Si3N4 (P31c): shear strain between [0001] and [11-20] required for a given minimum direct gap

For Si3N4 (P31c), the shear strain between [0001] and [11-20] giving a minimum direct gap of 6.199 eV, to within 0.008 eV, was sought through a series of calculations with HSE06 in VASP. The runs were restricted to the following settings: 0, +1.8, +3.6 and +5.4 %.

Starting at 0 %, the calculation returned 6.234 eV. The value from the first run was too high, and that run had already used a setting at the limit of the range. This left settings on one side only. The run with +3.6 % gave 6.145 eV.

A straight line through the last two runs reached the target at about +1.4 %. The nearest available setting, +1.8 %, gave 6.200 eV. This met the tolerance, and the search stopped after three runs.